## Target band gap among single layers that contain sulfur

Among 8 single layers that contain sulfur, one with a band gap of 1.689 eV, within 0.050 eV, was sought. Each candidate was calculated in turn with HSE06 in VASP 6.6.1.

For each candidate the mean nearest-neighbour distance was known from earlier calculations, as listed in the following table.

| candidate | mean nearest-neighbour distance (Å) |
|---|---|
| Mo2Te2SeS | 2.5120 |
| In2Si2Te5S | 2.4604 |
| Mo4TeSe2S5 | 2.4309 |
| W2TeS3 | 2.4435 |
| Ge2Bi2S5 | 2.7138 |
| In2Si2TeS5 | 2.2716 |
| GeBiSbS4 | 2.5684 |
| InSiTeS2 | 2.3134 |

The candidates were ordered using earlier results for single layers that contain sulfur: in those, a larger mean nearest-neighbour distance mostly meant a smaller band gap.

1. The calculation for In2Si2TeS5, taken first, gave 2.512 eV.
2. The result was too high. Next came W2TeS3, with a larger mean nearest-neighbour distance of 2.4435 Å, which gave 2.143 eV.
3. This was too high, so a crystal with a larger mean nearest-neighbour distance came next: Mo2Te2SeS, whose mean nearest-neighbour distance was 2.5120 Å. It gave 1.802 eV.
4. Drawing a straight line through the last two results gave a mean nearest-neighbour distance of about 2.5347 Å. GeBiSbS4, at 2.5684 Å, was closest among those left and gave 0.527 eV.

Across four runs, the best result was 1.802 eV, obtained for Mo2Te2SeS. The results and the rule guiding the search indicated that the wanted crystal should have a mean nearest-neighbour distance between 2.5120 Å and 2.5684 Å. Since no untried candidate lay in that range, the search was ended there.